Among 16 films with (110) faces, the aim is an electron affinity of 2.63 eV (tolerance 0.10 eV). Candidates are calculated one by one using HSE06@PBE in GPAW 26.7.0. All structures had been relaxed with r2SCAN prior to these calculations. The table lists the band gap for every candidate, taken from previous calculations.

\begin{tabular}{lrrr}
\hline
candidate & crystal structure & film & band gap (eV) \\
\hline
TaAlO4(110) & I4\_1md & 4.6 Å & 5.7 \\
Ba2YNbO6(110) & Fm-3m & 8.9 Å & 3.8 \\
C(110) & diamond & 8.8 Å, H-capped & 2.8 \\
Al2AsP(110) & Pmn2\_1 & 6.8 Å & 2.5 \\
AlGa2As3(110) & Cmc2\_1 & 11.8 Å & 2.0 \\
ZnTe(110) & zinc blende & 12.8 Å & 2.5 \\
K2SiF6(110) & Fm-3m & 5.7 Å & 8.9 \\
Cs2PtBr6(110) & Fm-3m & 7.5 Å & 2.7 \\
CsYHgSe3(110) & Cmcm & 8.1 Å & 3.1 \\
Ba2MgSO6(110) & Fm-3m & 8.2 Å & 2.9 \\
MgGeP2(110) & I-42d & 8.2 Å & 1.8 \\
AlAs(110) & zinc blende & 8.0 Å & 1.9 \\
ZnSiP2(110) & I-42d & 7.6 Å & 1.7 \\
SiC(110) & zinc blende & 15.4 Å, H-capped & 2.6 \\
GaP(110) & zinc blende & 5.8 Å & 1.1 \\
Li2Se(110) & antifluorite & 12.8 Å & 4.0 \\
\hline
\end{tabular}

Guided by earlier results for films with (110) faces, in which the electron affinity is mostly smaller where the band gap is larger, the search proceeds accordingly.

We start with AlAs(110), which gives 3.93 eV. Too high: the next candidate needs a larger band gap. Li2Se(110), at 4.0 eV, yields 1.83 eV. From a straight line through the latest two points, the target corresponds to a band gap of about 3.2 eV. We calculate CsYHgSe3(110) (3.1 eV), the closest match, and obtain 2.70 eV. No further candidates need to be examined, since this crystal meets the tolerance.